The task in this exercise is to find the share of In replaced by Al that brings the mean nearest-neighbour distance of In3AsP2 (Cm) to 2.3885 Å, to within 0.0070 Å, using GFN1-xTB as implemented in tblite 0.8.0. Calculations are available only at the following settings: 0, 66.7, 83.3 and 100 %.

At 83.3 %, the first result is 2.4072 Å. Because the result is too high and one run gives no direction, we add a run at 66.7 %, which yields 2.4081 Å. Reversing direction to 100 % gives 2.3891 Å. We have reached the target of 2.3885 Å within the tolerance, so we stop.